The aim is to find the pressure at which the lattice parameter c of SiGeO4 (P-6m2) equals 8.79 Å to within 0.01 Å. Calculations were performed with PET-OMAD-S in UPET. The computed settings are restricted to 0, 2, 4 and 8 GPa.

Starting at 0 GPa, the calculation gives 8.87 Å.

The value obtained so far is too high, and pressure usually shortens the lattice parameters. The search therefore moved to 2 GPa, where the result is 8.83 Å.

From a straight line through the previous two runs, the target is expected at about 4.0 GPa. The next run was therefore made at 4 GPa and gives 8.79 Å.

This is within the tolerance, and the search ends after three runs.

The complete set of runs, in the order performed, is given in the following table.

```
pressure (GPa)  c (Å)
0                8.87
2                8.83
4                8.79
```